This section searches for the share of Se replaced by S that gives MgSe (rock salt) an electronic permittivity of 6.312, with a tolerance of 0.060. All runs use PBEsol, as implemented in VASP. The available settings are limited to 0, 25, 50 and 100 %.

A first calculation at 50 % gives 6.020. This falls short of the target. A second run at 100 % is needed to find the direction, and it gives 5.479. Drawing a straight line through the last two results gives about 23 % for the target. We use 25 %, the nearest available setting, and obtain 6.319. The target value 6.312 is reached within the tolerance, which ends the search.